**Finding the strain along [100] under uniaxial stress at which YAl2GaN4 (C2/m) reaches a wanted uniaxial stress**

I search for the strain along [100] under uniaxial stress at which the uniaxial stress of YAl2GaN4 (C2/m) comes to −2.033 GPa, accepting a deviation of 0.400 GPa. Each run is an r2SCAN calculation in VASP 6.6.1. I can only carry out calculations at -1, -0.5, +0.5 and +1 % and at no other setting.

A first run at +0.5 % yields 2.052 GPa. So far the value is too high. From physics, more stretching needs more tensile stress. I therefore continue with −0.5 %, and the result is −2.098 GPa. This satisfies the tolerance, so no further run is needed. Interpolating between the runs, I would expect exactly −2.033 GPa at about −0.484 %.